The strain along [110] under uniaxial stress at which the density of KNaGa2Te4 (I422) reaches 5.072 g/cm³, within 0.005 g/cm³, is sought by calculations with PBEsol in the unnamed code. Calculations are available for -1, 0, +1 and +2 % only.

Starting at +2 %, a value of 4.976 g/cm³ is obtained. The result is too low, and stretching a crystal usually lowers its density. The next setting is therefore 0 %, for which 5.038 g/cm³ is obtained. From the last two runs, a straight line suggests about -1.1 %. The closest setting available is -1 %, which yields 5.069 g/cm³. The target of 5.072 g/cm³ is met within the tolerance, and the search is stopped.